The formation energy of crystals that contain bismuth compared with a target value

Which of 11 crystals that contain bismuth has a formation energy of -2.27 eV/atom, within 0.10 eV/atom? The formation energy is calculated with PBEsol in VASP, one candidate at a time.

The mean atomic mass of each candidate is already known and is listed in the table below.

| candidate | structure | mean atomic mass (u) |
|---|---|---|
| AlBiAsP | P3m1 | 85 |
| InPd4Bi | P-6m2 | 125 |
| Al2Ga2BiSb3 | Pmm2 | 96 |
| K2CuBiF6 | P4/mmm | 46 |
| VCdBi2 | R-3m | 145 |
| TaBiO4 | I4_1/a | 76 |
| MnCoBi | Pnma | 108 |
| Ba2RuBiO6 | Fm-3m | 68 |
| Bi4N3F3 | C2/m | 93 |
| TlBiCl4 | Cmmm | 93 |
| Y2BiSb3Br2O8 | I4mm | 65 |

For crystals that contain bismuth, previous results suggest a simple guide: where the mean atomic mass is higher, the formation energy is mostly higher as well. The candidates are picked with this in mind.

The first calculation, for Al2Ga2BiSb3, gives a formation energy of -0.06 eV/atom.

That is too high, so the next candidate has a lower mean atomic mass: Y2BiSb3Br2O8, with 65 u. It gives -2.13 eV/atom.

Since the result lies above the target, we turn to a crystal with a lower mean atomic mass. This is K2CuBiF6, at 46 u, and it gives -2.17 eV/atom.

This is close enough to -2.27 eV/atom, so this crystal is the answer to the search.